## Finding the share of Si replaced by Ge that gives Si5SnN8 (Pm) the wanted estimated Vickers hardness

Task: find the share of Si replaced by Ge at which the estimated Vickers hardness of Si5SnN8 (Pm) reaches 11.29 GPa, within 0.08 GPa. Calculations use HSE06 in the unnamed plane-wave code. We can run at 40, 60, 80 and 100 % and at no other setting.

The first run is at 60 %. It gives 12.47 GPa. Too high. The direction is not yet known. A probe at 80 % gives 11.87 GPa. A straight line through the last two runs reaches the target at about 99 %. The nearest available setting is 100 %. It gives 11.29 GPa. That meets the target of 11.29 GPa within the tolerance. No further runs are needed.